Question: at which pressure does the mean nearest-neighbour distance of Si4GeSnC4 (P3m1) reach 1.961 Å, within 0.001 Å? Answered by calculations with r2SCAN+rVV10 in VASP. Only the settings 0, 2, 4 and 6 GPa are available for calculation.

The first run is at 0 GPa and gives 1.974 Å. The value is too high. Given that pressure usually brings the atoms closer together, the appropriate next setting is 2 GPa. The run with 2 GPa gives 1.968 Å.

Estimate (straight line, last two runs): 4.3 GPa. Available setting closest to it: 4 GPa, with 1.961 Å. The target is 1.961 Å, and this result is within the tolerance. Total: three runs.